# Finding a crystal with a specified minimum direct gap among crystals of space group Cm

Which of 11 crystals of space group Cm has a minimum direct gap of 1.86 eV, within 0.10 eV? This was determined by calculating the minimum direct gap of one candidate at a time in VASP with PBEsol.

Values of mean nearest-neighbour distance known from earlier calculations are listed below for each candidate:

<table>
<tr><th>candidate</th><th>mean nearest-neighbour distance (Å)</th></tr>
<tr><td>Al4InSb5</td><td>2.6814</td></tr>
<tr><td>Si2GeSn3N8</td><td>1.9156</td></tr>
<tr><td>AlGa2P2N</td><td>2.0772</td></tr>
<tr><td>Al5GaP3N3</td><td>2.0557</td></tr>
<tr><td>MgZrAl4N6</td><td>1.9133</td></tr>
<tr><td>La3Al3N2O6</td><td>1.9140</td></tr>
<tr><td>Zr2HfTiO8</td><td>2.0023</td></tr>
<tr><td>Sn2Pb8Te5Se5</td><td>3.0750</td></tr>
<tr><td>Mg6TeSe2S3</td><td>2.4947</td></tr>
<tr><td>Al3AsP2</td><td>2.3824</td></tr>
<tr><td>RbKY2Cd2As4</td><td>2.8648</td></tr>
</table>

The choice was guided by a trend seen in earlier results for crystals of space group Cm: a larger mean nearest-neighbour distance mostly comes with a smaller minimum direct gap.

Al4InSb5 was calculated first and gives 1.03 eV. This is too low, so a crystal with a smaller mean nearest-neighbour distance is taken next: Al3AsP2, with a mean nearest-neighbour distance of 2.3824 Å. It gives 1.88 eV. The result lies within tolerance, so this is the crystal being searched for.